Finding the pressure that gives BaSn2PbO6 (P4/mmm) a chosen mean nearest-neighbour distance

At which pressure does the mean nearest-neighbour distance of BaSn2PbO6 (P4/mmm) come to 2.220 Å? The tolerance is 0.003 Å. To answer this, I ran PET-OMat-S calculations in UPET. The calculations can only be done at 0, 5, 10 and 15 GPa.

A first run is made at 0 GPa. It gives 2.245 Å. So far the result is too high. Since pressure usually brings the atoms closer together, the next setting should be 10 GPa. The run with 10 GPa gives 2.200 Å. I drew a straight line through the last two results. It meets the target at about 5.6 GPa. The nearest setting is 5 GPa, which gives 2.221 Å. This is within the tolerance. The search is complete.